We had 9 crystals that contain carbon and wanted one with a band gap of 5.73 eV, give or take 0.20 eV. Each candidate took its own rVV10 calculation in Quantum ESPRESSO 7.5, one after the other.

The mean atomic mass of every candidate was already known and was listed as follows.

```
candidate  structure  mean atomic mass (u)
CaMgC2O6         R-3                  18.4
TiWC            P3m1                  81.2
Si7Ge2C5         R3m                  28.7
HfC         P6_3/mmc                  95.3
TaC        rock salt                  96.5
CO             P2_13                  14.0
SiC3            P3m1                  16.0
SeC            P2_13                  45.5
C4S3F4           P-1                  20.0
```

Earlier results for crystals that contain carbon showed that those with a higher mean atomic mass mostly had a smaller band gap. We used that to guide the choice.

The first candidate was CaMgC2O6, and its band gap came out as 5.00 eV. The value was too low. Next came CO, a crystal with a lower mean atomic mass (14.0 u), and it gave 5.74 eV. So this was the crystal we had been looking for.